Search among crystals that contain hafnium for a target band gap

A crystal with a band gap of 3.591 eV, to within 0.200 eV, is to be found among 11 crystals that contain hafnium. Each candidate is calculated in turn with rSCAN in GPAW 26.7.0. The geometries were taken from an earlier relaxation with PBEsol. The following table gives the known mean atomic mass of each candidate.

```
candidate       structure  mean atomic mass (u)
CaHfAu2Sn4         P4/mmm                135.92
Cs4HfTiCl12          R-3m                 65.74
ZrHfPb2O6           Fm-3m                 78.01
ZrHf2TiO8           I-42m                 52.01
Ba3HfAl2O8             Cm                 55.17
ZrHf2TiSe8          I-42m                 93.99
HfFeSe       half-Heusler                104.44
ZrHf2TiS8           I-42m                 62.71
HfN             rock salt                 96.25
ZrHf3O8             P-42m                 62.89
HfSi3Ge2N8             C2                 37.15
```

In the earlier results for crystals that contain hafnium, the band gap was mostly smaller for crystals whose mean atomic mass is higher. This trend guided the order in which candidates were examined. HfFeSe is calculated first. A band gap of 0.000 eV is obtained. The last value lies below the target. Moving to a lower mean atomic mass, ZrHf2TiO8 (52.01 u) is calculated, and 3.807 eV is obtained. The straight line through the two latest results indicates a mean atomic mass of about 54.98 u. Among those left, Ba3HfAl2O8, at 55.17 u, is nearest. It yields 3.231 eV. The search was stopped after three runs. A mean atomic mass between 52.01 u and 55.17 u is expected for the wanted crystal, as inferred from the results collected and from the rule followed in the search. None of the candidates left untried lies in that interval. Of the crystals computed, ZrHf2TiO8 came closest, with 3.807 eV.